Using VASP with sX-LDA, candidates from 8 crystals that contain aluminium are calculated one by one until the band gap matches 3.44 eV within 0.06 eV. Structures were not relaxed with the method used here but earlier, with HSE06. For every candidate, the mean atomic mass is already available:

| candidate | mean atomic mass (u) |
|---|---|
| Al3GaAg4S8 (C2) | 52.41 |
| AlBN2 (R3m) | 16.45 |
| AlGa3Ag4S8 (C2) | 57.76 |
| AlAgS2 (I-42d) | 49.74 |
| Sr3Al2O6 (I4/mmm) | 37.53 |
| AlGaAg2S4 (I-4) | 55.09 |
| ZnAl4As4Se (R3m) | 55.20 |
| Al2Ru (Fddd) | 51.68 |

To pick the next candidate, we use a trend seen in earlier results for crystals that contain aluminium: a higher mean atomic mass mostly comes with a smaller band gap. Starting with AlBN2, the result is 4.16 eV. With the value above the target, Sr3Al2O6 is chosen for its higher mean atomic mass of 37.53 u. It yields 3.44 eV. Here the search ends, since this is the crystal we wanted.